We searched 12 crystals that contain indium for a crystal whose maximum zone-centre phonon frequency without LO shift equals 346.22 cm⁻¹ to within 20.00 cm⁻¹, calculating one candidate at a time with PBEsol in the unnamed code. The table below lists the mean atomic mass, known in advance for each candidate.

\begin{tabular}{lrr}
\hline
candidate & structure & mean atomic mass (u) \\
\hline
InAsS2 & P-6m2 & 63.47 \\
AlGaIn2AsN3 & Cm & 55.41 \\
Ga2InP3 & C222 & 57.86 \\
Ga4InAs5 & R3m & 76.83 \\
ScInN2 & P-3m1 & 46.95 \\
MgHfIn2O6 & P-3m1 & 52.84 \\
Al2Ga2InP5 & Imm2 & 46.31 \\
In2Ag2SnSb & P-4m2 & 114.31 \\
NaIn2 & P6/mmm & 84.21 \\
Al4GaIn7N12 & P3m1 & 47.89 \\
LuInSi2O7 & C2 & 41.63 \\
GaIn3 & Cmmm & 103.55 \\
\hline
\end{tabular}

Earlier results for crystals that contain indium had shown a tendency for those with a higher mean atomic mass to have a lower maximum zone-centre phonon frequency without LO shift, and the search made use of this.

The first candidate was GaIn3, for which the maximum zone-centre phonon frequency without LO shift came out as 126.70 cm⁻¹. The result was too low, so a crystal with a lower mean atomic mass was chosen next: NaIn2, with a mean atomic mass of 84.21 u. It gave 145.87 cm⁻¹. The value was below the target. A crystal with a lower mean atomic mass, InAsS2 at 63.47 u, was calculated next and yielded 321.26 cm⁻¹. A straight line through the last two results placed the target at a mean atomic mass of about 60.52 u. Of the remaining candidates, Ga2InP3 came closest (57.86 u) and gave 367.84 cm⁻¹. The search ended without a match. From the results obtained and the rule that guided the search, the mean atomic mass of the wanted crystal was expected to lie between 57.86 u and 63.47 u, but none of the untried candidates fell in that range. The closest result was that of Ga2InP3, at 367.84 cm⁻¹.